Using MACE-MPA-0+D3(BJ) in MACE, we calculate the maximum zone-centre phonon frequency without LO shift of 9 crystals of space group P6_3mc in sequence until one reaches 636.60 cm⁻¹ within 10.00 cm⁻¹.

The mean atomic mass of each candidate is already known and listed below.

```
candidate	mean atomic mass (u)
YScCO	40
MgTe	76
ZnHgS2	83
ZnHgSe2	106
MgS	28
MgSe	52
MoTeSe	101
MgO	20
NbAlC2	36
```

The choice of the next candidate follows a trend seen in earlier results for crystals of space group P6_3mc: a higher mean atomic mass mostly accompanies a lower maximum zone-centre phonon frequency without LO shift.

The first candidate is MgTe, with a maximum zone-centre phonon frequency without LO shift of 265.31 cm⁻¹. The value is too low. Next comes MgO, with a lower mean atomic mass of 20 u, giving 629.99 cm⁻¹. After two runs, this crystal is identified as the one sought.